The task is to find the biaxial strain in the (001) plane at which Ba2TaIrO6 (P4/mmm) has a mean nearest-neighbour distance of 2.1832 Å, within 0.0020 Å, using r2SCAN calculations in VASP 6.6.1. Here the choice is restricted: a run can be set up at 0, +1.5, +3 and +4.5 %, but nowhere else.

At +4.5 %, the starting point, the result is 2.1960 Å. It is well established that stretching a crystal usually moves its atoms apart. Given that the current value is too high, +1.5 % is the natural next choice, and it yields 2.1733 Å.

Going by a straight line through the last two runs, the target should be near +2.8 %. The nearest setting, +3 %, produces 2.1842 Å. That is within the tolerance, so the search ends after three runs.